Search among crystals of three elements for a target transverse speed of sound

Which of 13 crystals of three elements has a transverse speed of sound of 3.95 km/s, within 0.06 km/s? To answer this, I calculated the transverse speed of sound of one candidate after another with SevenNet-l3i5 in SevenNet 0.13.0. I used the already known mean atomic masses of the candidates, collected in the following table.

| candidate | mean atomic mass (u) |
|---|---|
| V2FeRu (P4/mmm) | 64.70 |
| HfTi2N3 (P2_1/m) | 52.71 |
| Zr7P4O8 (P-1) | 46.87 |
| CoNiB (Ima2) | 42.81 |
| TaSi2C3 (Imm2) | 45.53 |
| Al6As5P (P3m1) | 47.29 |
| MnCoNi2 (P2/m) | 57.81 |
| Al7Co4Ag3 (P3m1) | 53.44 |
| NbW2C3 (Cm) | 82.77 |
| Mn2FeSn (Ama2) | 71.11 |
| Sc2ZnO4 (spinel) | 31.33 |
| GaIn3N4 (P-43m) | 58.78 |
| AgAuSn2 (P3m1) | 135.56 |

To choose among the candidates, I relied on earlier results for crystals of three elements: in these, the transverse speed of sound is mostly lower where the mean atomic mass is higher.

1. The first candidate is NbW2C3, whose transverse speed of sound comes out as 3.64 km/s.
2. The value is below the target. Moving to a lower mean atomic mass, I calculated V2FeRu, whose mean atomic mass is 64.70 u, and found 2.50 km/s.
3. Contrary to expectation, V2FeRu ends up further from the target, a reminder that the mean atomic mass is not all that counts. I continued from this point. Since the result falls short of the target, the next candidate has a lower mean atomic mass. I took Sc2ZnO4 (31.33 u) and obtained 3.98 km/s.

The search therefore ends here, with this crystal as the one sought.